Using r2SCAN in VASP, we look for the pressure that brings the volume per atom of AlAgTe2 (I-42d) to 29.767 Å³, with a tolerance of 0.100 Å³. The available settings are limited to 0, 1.5, 3 and 4.5 GPa.

We start at 0 GPa and get 30.674 Å³. Our current value is too high, and pressure lowers the volume per atom. The search therefore moves to 3 GPa, which gives 29.028 Å³. From a straight line through the previous two runs, the estimate is about 1.7 GPa. The next run is at 1.5 GPa, as near to it as we can get, giving 29.787 Å³. The result falls within the tolerance, so the search is finished after three runs.

Here is a summary of all the runs above, kept in the order in which they were carried out.

```
pressure (GPa)  volume per atom (Å³)
0                             30.674
3                             29.028
1.5                           29.787
```